# Crystals of space group I4/mmm: selection by maximum zone-centre phonon frequency without LO shift

Among 9 crystals of space group I4/mmm, a crystal with a maximum zone-centre phonon frequency without LO shift of 498.3 cm⁻¹ ± 10.0 cm⁻¹ is sought. Candidates are calculated one by one with PET-OMat-S in UPET. Earlier calculations give the following values of the mean nearest-neighbour distance for the candidates.

| candidate | mean nearest-neighbour distance (Å) |
|---|---|
| Mn4Al3 | 2.44 |
| MnFe2Pt5 | 2.74 |
| Sn4PbSe5 | 3.01 |
| ThAl8Fe4 | 2.61 |
| Ti2Nb3N5 | 2.15 |
| GdV2Ge2 | 2.64 |
| ZrGa2Fe2 | 2.53 |
| Cd4SnSe5 | 2.86 |
| ThFe2 | 2.64 |

Among crystals of space group I4/mmm, a larger mean nearest-neighbour distance mostly goes with a lower maximum zone-centre phonon frequency without LO shift, according to earlier results. The choice of the next candidate follows this trend.

Run 1: MnFe2Pt5, maximum zone-centre phonon frequency without LO shift 222.9 cm⁻¹.

The value is below the target. The next candidate, Ti2Nb3N5, has a smaller mean nearest-neighbour distance (2.15 Å) and gives 557.1 cm⁻¹.

This is too high, so a crystal with a larger mean nearest-neighbour distance is next: Mn4Al3, with a mean nearest-neighbour distance of 2.44 Å. It gives 400.8 cm⁻¹.

The closest result was that of Ti2Nb3N5, 557.1 cm⁻¹. By the computed values and the search rule, the wanted mean nearest-neighbour distance lies between 2.15 Å and 2.44 Å. The list of untried candidates contains none in this range, and the search ends here without a match.